## Setting the volume per atom of AlInO3 (R32) through the share of In replaced by Y

This section describes how I searched for the share of In replaced by Y at which the volume per atom of AlInO3 (R32) equals 10.86 Å³ within 0.04 Å³, with calculations at the MACE-MPA-0 level in MACE 0.3.16. Only 0, 25, 50, 75 and 100 % can be used as settings.

At 100 %, the first calculation yields 11.72 Å³. First run: an extreme setting, and the value is too high. There is nothing further out in that direction, so the search moves the other way. 75 % gives 11.49 Å³. A linear estimate from the last two points gives about 7 %, so I chose the nearest available setting, 0 %. This yields 10.85 Å³. That is close enough to the target of 10.86 Å³, and no further runs were needed.